# The maximum zone-centre phonon frequency without LO shift of GaIn3Se3S (P3m1) as a function of the biaxial strain in the (0001) plane

Our aim is a maximum zone-centre phonon frequency without LO shift of 260.2 cm⁻¹ for GaIn3Se3S (P3m1), within 1.0 cm⁻¹, by choosing the biaxial strain in the (0001) plane. We find the right setting through PET-OMat-S+D3(BJ) calculations done with UPET. Calculations can be run only at the settings -1.2, 0, +1.2 and +2.4 %.

A first run at 0 % gives a value of 276.9 cm⁻¹.

The result exceeds the target, and we do not yet know which way to go. So we try +2.4 %, where the value is 259.8 cm⁻¹.

Since this falls within the tolerance, the search ends after two runs.